**Searching crystals that contain hafnium for a wanted mean nearest-neighbour distance**

We have 14 crystals that contain hafnium. We want one whose mean nearest-neighbour distance is 1.9257 Å, give or take 0.0300 Å. The mean nearest-neighbour distance comes from r2SCAN calculations in VASP 6.6.1, one crystal after another. The mean atomic mass is already known for each candidate. The table lists it.

| candidate | mean atomic mass (u) |
|---|---|
| HfSnSO3 (Cm) | 62.9 |
| Zr3HfC4 (Pm-3m) | 62.5 |
| Hf3Nb2O10 (I4/mmm) | 58.8 |
| Hf2Ge (I4/mcm) | 143.2 |
| HfNbIr6 (Fm-3m) | 178.1 |
| ZrHf2PC (R3m) | 98.2 |
| Zr2HfSiO8 (C2/m) | 43.1 |
| Zr5Hf2N7 (C2/m) | 65.1 |
| CaHf2SnO6 (P4/mmm) | 61.2 |
| HfNiRu2Si4 (Pm) | 69.0 |
| Hf5NbN6 (P-3m1) | 89.1 |
| HfTaNbC3 (P3m1) | 81.4 |
| Hf2TaN3 (Cm) | 96.7 |
| HfTi2TaSi4 (Pmm2) | 70.9 |

Earlier results for crystals that contain hafnium give a useful rule. A higher mean atomic mass mostly comes with a larger mean nearest-neighbour distance. So the mean atomic mass guides the choice. First candidate: HfTaNbC3. Result: 2.2489 Å. Since the result is too high, we choose a crystal with a lower mean atomic mass. This is Zr2HfSiO8, at 43.1 u. Its result is 1.9136 Å. This crystal meets the target of 1.9257 Å. The search ends after two runs.